For AlGa6As4P3 (R3m), the strain along [11-20] under uniaxial stress is sought at which the density equals 4.574 g/cm³ within a tolerance of 0.007 g/cm³. The calculations are done with PBEsol in VASP. The settings for which runs can be made are limited to -3, -1.5, 0, +1.5 and +3 %. Values between or beyond these cannot be calculated.

At 0 %, the first calculation yields 4.607 g/cm³. It is known that stretching a crystal usually lowers its density. As the value so far is too high, the next setting lies on the side this indicates, and the run at +1.5 % gives 4.571 g/cm³. This result is acceptable within the tolerance, which ends the search.